### Thickness of a film with (110) faces and the band gap of CdF2 (fluorite)

The task is to find the thickness of a film with (110) faces that brings the band gap of CdF2 (fluorite) to 2.611 eV. A deviation of up to 0.010 eV is accepted. We use LDA in CP2K. The crystal structures had been relaxed with PBEsol before these calculations. We can compute results at 3.8, 9.5, 15.2 and 21 Å, and at no other setting.

A first run at 21 Å gives 2.542 eV.

The search started from an extreme setting. That run gave a value that was too low. All remaining settings therefore lie on one side. The next choice was 9.5 Å, which gave 2.605 eV. The value falls within the tolerance. The search took two runs in all.